### Co2Pt3Si10 (I4/mmm): adjusting pressure to reach a given lattice parameter c

At what pressure does Co2Pt3Si10 (I4/mmm) have a lattice parameter c of 29.0046 Å, to within 0.0100 Å? I find out with calculations in VASP, using r2SCAN. Calculations can be done at 0, 1.5, 3, 4.5 and 6 GPa and at no other settings.

I start at 0 GPa and obtain 29.0602 Å. So far the result is too high. It is known that pressure usually shortens the lattice parameters. This points me to 3 GPa, and that run gives 28.9556 Å. The linear estimate through the last two points is 1.6 GPa. Taking the nearest available setting, 1.5 GPa, I obtain 29.0064 Å. The result falls inside the tolerance, and I stop the search at this point.

Below, in order of execution, are all the runs covered in this entry.

| pressure (GPa) | c (Å) |
|---|---|
| 0 | 29.0602 |
| 3 | 28.9556 |
| 1.5 | 29.0064 |